Among 10 crystals that contain niobium, I want the one whose formation energy comes to -0.80 eV/atom within 0.02 eV/atom. The formation energy is calculated with r2SCAN+D3(BJ) in VASP 6.6.1, candidate by candidate.

The mean atomic mass is already known for every candidate:

| candidate | mean atomic mass (u) |
|---|---|
| NbMoSe2S2 (Pm) | 68 |
| NbPtTe4 (P2/m) | 133 |
| NbSnSeS3 (Cm) | 64 |
| NbMo3Se8 (Pmm2) | 84 |
| NbReTe2S2 (Pmn2_1) | 100 |
| NbW3Se3S5 (P3m1) | 87 |
| NbF5 (I4/m) | 31 |
| NbW3SeS7 (P3m1) | 79 |
| Nb4TeSe4S3 (Cm) | 76 |
| TaNb2MoSe8 (Pmm2) | 91 |

Earlier results for crystals that contain niobium show that those with a higher mean atomic mass mostly have a higher formation energy. I use this to choose the next candidate.

Run 1 is NbMoSe2S2, giving -1.00 eV/atom. Below target, so I go to Nb4TeSe4S3, with a higher mean atomic mass of 76 u, and get -1.03 eV/atom. The result for Nb4TeSe4S3 moved away from the target, against the rule of thumb, so mean atomic mass is not all that counts. I carry on. Since the value is too low, I pick NbMo3Se8, whose mean atomic mass is higher at 84 u. Result: -0.80 eV/atom. This is the crystal sought. Search finished after three runs.